Calculations with PET-OMAD-S+D3(BJ) in UPET 0.3.1 are used to find a pressure for B2PN (Cmm2). At that setting, the volume per atom should equal 10.6 Å³ within 0.1 Å³. The choice of setting is limited. A run can be made at 0, 1.5, 3, 4.5 and 6 GPa only.

A first calculation at 0 GPa yields 12.2 Å³. The current value is too high. We recall that pressure lowers the volume per atom. This points to 1.5 GPa as the next setting, and the calculation gives 11.6 Å³.

The last two runs define a straight line. It meets the target at roughly 4.0 GPa. The closest setting available is 4.5 GPa, with a result of 10.8 Å³. The last step went the right way, but not far enough. The next run is at 6 GPa, further on. It gives 10.6 Å³. This is within the tolerance. No further run is needed.